# Selection of a crystal by electronic permittivity from crystals that contain potassium

Calculations with PBE in VASP were made for one candidate after another, to find among 13 crystals that contain potassium one with an electronic permittivity of 3.59 within 0.06. The band gap of each candidate was known from earlier calculations and is listed in the table below.

| candidate | structure | band gap (eV) |
|---|---|---|
| CsKICl | R3m | 3.79 |
| CsRbKScH6 | F-43m | 2.89 |
| KSrCO3F | P-6m2 | 4.08 |
| KAlGeO4 | P6_3 | 3.71 |
| KTlCl2 | P4/mmm | 2.88 |
| KNaO | half-Heusler | 1.68 |
| KH | rock salt | 3.43 |
| K3AgSe2O8 | P-3m1 | 2.06 |
| K2AgSb | Cmcm | 1.18 |
| RbKGeF6 | P3m1 | 5.77 |
| KCl | rock salt | 5.04 |
| K3Cr2AgO8 | P-3m1 | 2.28 |
| KNO3 | R3m | 2.97 |

In earlier results for crystals that contain potassium, those with a larger band gap had mostly shown a lower electronic permittivity. The candidates were selected on this basis. First, CsRbKScH6 was calculated, giving 3.11. Since the value was below the target, the search moved to a smaller band gap with K3Cr2AgO8, at 2.28 eV, which gave 3.57. This was the crystal that had been looked for, and the search ended.